The search looks for the number of layers that brings the band gap of Ge2SeS (Pmc2_1) to 1.316 eV within 0.030 eV, using rev-vdW-DF2 calculations in Quantum ESPRESSO 7.5. Calculations can be run at 1, 2, 3 and 4 layers and at no other settings.

At 4 layers, the first calculation gives 0.791 eV.

The value from the first run, made at an end of the range, is too low. The settings left all lie on one side. The next run uses 2 layers and yields 1.142 eV.

The last step went the right way but not far enough, so the next run is at 1 layer, further on. It gives 1.326 eV.

This is within the tolerance, so the search ends.